### Solution: tuning the strain normal to the plane of Ge2Sn4Te5Se (P3m1) through the biaxial strain in the (0001) plane

The task is to find the biaxial strain in the (0001) plane that brings the strain normal to the plane of Ge2Sn4Te5Se (P3m1) to -4.2 % within 0.4 %. I use SevenNet-0 in SevenNet 0.13.0 for each run. The settings available to me are -3, -1.5, +1.5 and +3 %, and nothing in between.

A first run at +1.5 % yields -1.9 %. The result is too high. I know that a crystal that is stretched in a plane usually gets thinner across it, so the next setting is +3 %. It gives -3.9 %. The result lies within the tolerance, and I end the search.